Here I looked for the pressure that gives InAuTeSe (P3m1) a lattice parameter a of 4.3222 Å, allowing a deviation of 0.0060 Å. All runs used PBE in VASP. Keep in mind that we can only run the calculations at 0, 2, 4, 6 and 8 GPa, so the answer has to be one of those settings.

Starting at 0 GPa, the value is 4.4689 Å. The current result is too high, and pressure usually shortens the lattice parameters. Putting those two together, the next setting to try was 4 GPa. It gave 4.3718 Å. A straight line through the last two runs reaches the target at about 6.0 GPa. The nearest setting available is 6 GPa, which gives 4.3349 Å. Moving in the same direction was correct but did not go far enough. At 8 GPa, further along, the value is 4.3044 Å. Between 6 GPa and 8 GPa there is no setting left to try, and neither result is within the tolerance of the target. The target, 4.3222 Å, lies between them. The nearest result is that of 6 GPa, 4.3349 Å, and a linear interpolation puts the crossing at about 6.8 GPa.

For reference, here is every run in the order it was done.

```
pressure (GPa)   a (Å)
0               4.4689
4               4.3718
6               4.3349
8               4.3044
```